Finding the pressure that gives ScAl3N4 (Pm-3m) a chosen minimum direct gap

The question is which pressure gives ScAl3N4 (Pm-3m) a minimum direct gap of 3.553 eV, with a tolerance of 0.005 eV. Runs with G0W0@PBE in VASP 6.6.1 settle it. The crystal structures used here come from an earlier relaxation with PBE. We can run the calculation only at 0, 4, 8 and 12 GPa.

The search opens with a run at 0 GPa. It yields 3.586 eV.

An extreme setting starts the search, and its result exceeds the target. This leaves candidates on one side only. Among them, 4 GPa comes next and gives 3.554 eV.

The value falls within the tolerance, which concludes the search.